### Data on crystals that contain aluminium: selection by effective electron mass

Among 11 crystals that contain aluminium, a crystal with an effective electron mass of 0.58 mₑ, within 0.02 mₑ, is sought. Calculations with PBEsol in VASP are carried out for one candidate after another.

For each candidate, the band gap had already been calculated. These values are collected in the table below.

```
candidate	structure	band gap (eV)
ScAlGa3InN6	R3	1.816
Al5C3N	P6_3/mmc	1.360
Al2GaInN4	R3m	1.005
Y2Al2InN5	R3m	0.636
Al2Ga4As5P	P1	1.027
Y6AlGaCd2S14	P3	2.103
AlGa2InSb2AsP	Cm	0.366
Al7Sb6As	R3m	0.403
Al2Hg3S6	R3	1.090
Al2B2Sb2AsP	R3m	0.575
ScAl2InO6	I-42m	1.696
```

In the earlier results for crystals that contain aluminium, the effective electron mass was mostly larger for crystals whose band gap is larger. This trend guided the order in which candidates were examined.

The search begins with Al2B2Sb2AsP, which gives 0.32 mₑ. Since the value is too low, a candidate with a larger band gap is chosen. ScAl2InO6 (1.696 eV) gives 0.51 mₑ. A crystal with a larger band gap is required, as the last value is too low. ScAlGa3InN6, whose band gap is 1.816 eV, yields 0.20 mₑ. Against expectation, ScAlGa3InN6 gives a value further from the target. The band gap thus does not account for everything, and further candidates are calculated. With the result too low, Y6AlGaCd2S14 is taken next, as its band gap of 2.103 eV is larger. It gives 0.57 mₑ. The target 0.58 mₑ is thereby met, so this crystal was taken as the one looked for.